I want to find which of the 9 films with (110) faces reaches a surface energy of 0.407 J/m², within 0.030 J/m². To answer this I calculate one candidate at a time with PET-OMat-S+D3(BJ) in UPET.

I collected the mean nearest-neighbour distance of the candidates from earlier calculations in the following table.

| candidate | crystal structure | film | mean nearest-neighbour distance (Å) |
|---|---|---|---|
| CsTlICl(110) | P4mm | 10.3 Å | 3.190 |
| HgTe(110) | zinc blende | 11.5 Å | 2.804 |
| ZnGeP2(110) | I-42d | 3.9 Å | 2.272 |
| CdSe(110) | zinc blende | 6.6 Å | 2.619 |
| TiO2(110) | C2/m | 7.1 Å | 1.826 |
| CuCl(110) | zinc blende | 11.2 Å | 2.246 |
| ZnS(110) | zinc blende | 13.3 Å | 2.300 |
| HgS(110) | zinc blende | 6.2 Å | 2.519 |
| LiPN2(110) | I-42d | 6.4 Å | 1.692 |

Earlier results for films with (110) faces show that those with a larger mean nearest-neighbour distance mostly have a lower surface energy. This relation guides the choice among the candidates.

First run: ZnS(110), giving 0.690 J/m². That is too high, so the next candidate should have a larger mean nearest-neighbour distance. I chose HgS(110), whose mean nearest-neighbour distance is 2.519 Å. It gives 0.394 J/m². That is within tolerance of the target, so this is the crystal the search was for.